The aim is to find, among 13 crystals that contain germanium, one with a band gap of 4.487 eV to within 0.200 eV. Candidates are calculated one after another using DD-RSH-CAM in VASP 6.6.1. The calculations start from structures previously relaxed with HSE06.

Listed below is the mean atomic mass of each candidate, known before the search.

```
candidate     structure  mean atomic mass (u)
In2Ge2O7           C2/m                  44.3
GePb3O4            I4mm                  94.8
Mg2SiGeAs4          I-4                  56.1
ZnGeO3              R-3                  37.2
GeO2           P4_12_12                  34.9
ZrGeO4           I4_1/a                  38.0
GeC         zinc blende                  42.3
MgGeO3             Cmcm                  29.0
SiGe        zinc blende                  50.4
GeS2              I-42d                  45.6
TiGeO4            I-4m2                  30.7
Mg2GeSnO6          C2/m                  33.6
Ca2GeO4          I4/mmm                  31.0
```

Previous results show a trend within crystals that contain germanium: a higher mean atomic mass mostly goes with a smaller band gap. The search uses this to choose.

As a starting point, Mg2GeSnO6 is calculated, giving a band gap of 5.697 eV.

Too high a result leads to In2Ge2O7, a candidate with a higher mean atomic mass (44.3 u). The calculation gives 5.647 eV.

A higher mean atomic mass is needed after this high result, and Mg2SiGeAs4, at 56.1 u, is calculated next, giving 1.938 eV.

This is too low, so a crystal with a lower mean atomic mass comes next: GeS2, whose mean atomic mass is 45.6 u. It gives 4.466 eV.

This crystal is therefore the one sought, and the search ends.